Target: a band gap of 2.082 eV for Na2S (antifluorite), within 0.020 eV. Variable: share of S replaced by Se. Method: WC in FLEUR. Before these calculations, the structures were relaxed with PBEsol. The set of possible settings is fixed. It consists of 0, 25, 50, 75 and 100 %.

Start at 100 %. Result: 2.012 eV.

The first run used a setting at one end of the range. Its result was too low. Only settings on one side remain. The next run uses 75 % and gives 2.090 eV.

That meets the tolerance, and the search stops after two runs.